Which of these 12 crystals that contain cadmium has an effective hole mass of 0.39 mₑ, within 0.04 mₑ? We find out by running r2SCAN in VASP 6.6.1 on one candidate at a time.

Earlier calculations already give the minimum direct gap of each candidate, so we list them here.

| candidate | minimum direct gap (eV) |
|---|---|
| Mg3Zn2CdO6 (P3m1) | 1.42 |
| ZnCd5SeS5 (P31m) | 1.57 |
| MgCdHg2Se4 (Pmm2) | 0.58 |
| Mg2ZnCd3S6 (P2/m) | 1.44 |
| MgCdO2 (P4/nmm) | 2.04 |
| Cd2SnPb2S5 (R3m) | 0.81 |
| MgCdSnS3 (P3m1) | 1.54 |
| MgZnCd2Se4 (R3m) | 1.47 |
| MgCdGePbO6 (R3) | 1.08 |
| NaCdSb (P4/nmm) | 0.44 |
| CdHgS2 (Cm) | 0.65 |
| Cd4Bi6ICl (C2) | 0.77 |

Here the minimum direct gap helps us. For crystals that contain cadmium, earlier results show that a larger minimum direct gap mostly means a larger effective hole mass, so we pick candidates accordingly. We try NaCdSb first and find 0.18 mₑ. Since we're below the target, we try CdHgS2, with its larger minimum direct gap of 0.65 eV. It gives 0.23 mₑ. We take a linear estimate through the last two results: a minimum direct gap of about 1.32 eV. The best match left is Mg3Zn2CdO6, at 1.42 eV, which gives 1.28 mₑ. Fitting a straight line to the last two results, we land at a minimum direct gap of roughly 0.77 eV. Among those left, Cd4Bi6ICl is closest with 0.77 eV, and it gives 0.28 mₑ. A straight line through the last two results puts the target at a minimum direct gap of about 0.84 eV. Of the crystals left, Cd2SnPb2S5 comes nearest, at 0.81 eV, and gives 0.36 mₑ. That is the one we want, so we stop the search after five runs.